The bulk modulus across crystals of three elements and the search for a target value

We have 10 crystals of three elements. We want one with a bulk modulus of 128.5 GPa, give or take 5.0 GPa. Each candidate is calculated in turn with SOGGA11 in VASP 6.6.1. Previous calculations already give one property for each candidate. That property is the mean nearest-neighbour distance. The table shows it.

\begin{tabular}{lrr}
\hline
candidate & structure & mean nearest-neighbour distance (Å) \\
\hline
Co2Si3Ge & Pn-3m & 2.373 \\
Co2SiGe3 & Pn-3m & 2.441 \\
ScInN2 & P4/nmm & 2.250 \\
V2SnC & P6\_3/mmc & 2.292 \\
Ca2AuP & Heusler & 3.142 \\
RuSbO3 & R3c & 2.068 \\
ZnSnAs2 & I-42d & 2.512 \\
Mg3BN3 & P4/mmm & 1.758 \\
Sr2AuP & Heusler & 3.320 \\
Ba2AuP & Heusler & 3.439 \\
\hline
\end{tabular}

Among crystals of three elements, a larger mean nearest-neighbour distance mostly goes with a lower bulk modulus. Earlier results show this. It guides which candidate to try next.

1. We start with RuSbO3. The result is 168.6 GPa.
2. The last result is too high. So the next candidate has a larger mean nearest-neighbour distance: Co2SiGe3, at 2.441 Å. It gives 125.2 GPa.

This crystal is the one sought. The search took two runs.